The thickness of a hydrogen-capped film with (001) faces required for the ionisation energy of Ge (P4_32_12) to reach 4.782 eV, within a tolerance of 0.009 eV, is located by a series of LDA runs in CP2K 2026.2. All calculations were carried out on structures previously relaxed with PBEsol. The search was confined to the discrete settings 5.3, 7, 8.8 and 10.5 Å.

The first run, at 10.5 Å, gives 4.726 eV. The value from the first run at an extreme setting was found to be too low, which left settings on one side only. 7 Å was taken next and gave 4.846 eV. Since the target lies between the results at 7 Å and 10.5 Å, a run at 8.8 Å is performed next, yielding 4.781 eV. The tolerance is therefore satisfied, and the search was completed after three runs.